A search was made among 10 crystals that contain scandium for an effective hole mass of 2.00 mₑ, within 0.08 mₑ, with each candidate calculated in turn using r2SCAN in the unnamed code.

The table below gives the band gap of every candidate, as known from previous calculations.

```
candidate	structure	band gap (eV)
YSc3AlGaN6	C2	1.38
SrSc2SnO6	R32	1.94
YScAl2O6	Imm2	4.36
KScZr2O6	P4/mmm	2.03
Sc2O3	Pna2_1	4.74
Sc4InN5	C2/m	1.11
ScGa5N6	P3m1	2.47
YScO3	Pmn2_1	2.71
YSc2N3	I4/mmm	0.38
LuYSc8Ga2N12	C2/m	0.54
```

Earlier results for crystals that contain scandium showed that those with a larger band gap mostly had a larger effective hole mass, and this guided the choice of candidates.

YSc3AlGaN6 was calculated first, and its effective hole mass was found to be 0.50 mₑ. The value lay below the target, so the search moved to a larger band gap. For YScAl2O6, with 4.36 eV, the calculation gave 1.18 mₑ. Being too low, the result led to the choice of Sc2O3, a crystal with a larger band gap of 4.74 eV, which yielded 2.49 mₑ. After three runs, the search was closed without a result. The rule that guided it, applied to the values already obtained, called for a band gap between 4.36 eV and 4.74 eV. No candidate that remained untried fell within these bounds, and the nearest value found was 2.49 mₑ, for Sc2O3.